**A worked example: screening crystals that contain copper by formation energy**

Here we search among 9 crystals that contain copper for a formation energy of −0.37 eV/atom. A result within 0.02 eV/atom counts as a match. We calculate the candidates one after another with LDA in SIESTA. To guide the search, we can use the mean atomic mass, which is known for all candidates. Here it is:

```json
[
  {"candidate": "CuO2 (R-3m)", "mean atomic mass (u)": 32},
  {"candidate": "Al4CuRu (C2/m)", "mean atomic mass (u)": 45},
  {"candidate": "Co5CuPt2 (P3m1)", "mean atomic mass (u)": 94},
  {"candidate": "CuPbS2 (P4/mmm)", "mean atomic mass (u)": 84},
  {"candidate": "In2NiCu (P2/m)", "mean atomic mass (u)": 88},
  {"candidate": "Co4NiCu2Ru (P2/m)", "mean atomic mass (u)": 65},
  {"candidate": "CsRbInCuCl6 (F-43m)", "mean atomic mass (u)": 61},
  {"candidate": "AlCuAg (P3m1)", "mean atomic mass (u)": 66},
  {"candidate": "Al4NiCu (C2/m)", "mean atomic mass (u)": 38}
]
```

Let us use what is already known about crystals that contain copper. For these crystals, earlier results show that a higher mean atomic mass mostly comes with a higher formation energy, and this helps us decide which candidate to try.

To begin, we calculate CuPbS2 and obtain a formation energy of −0.17 eV/atom.

Since the value exceeds the target, the next candidate should have a lower mean atomic mass. The calculation for AlCuAg, whose mean atomic mass is 66 u, gives −0.02 eV/atom.

The result for AlCuAg moved away from the target, against the rule of thumb. So the mean atomic mass is not all that matters here. We continue the search. To bring the value down, a crystal with a lower mean atomic mass is needed. Al4CuRu, with a mean atomic mass of 45 u, gives −0.37 eV/atom.

That is within the tolerance, which means we have found the crystal we wanted.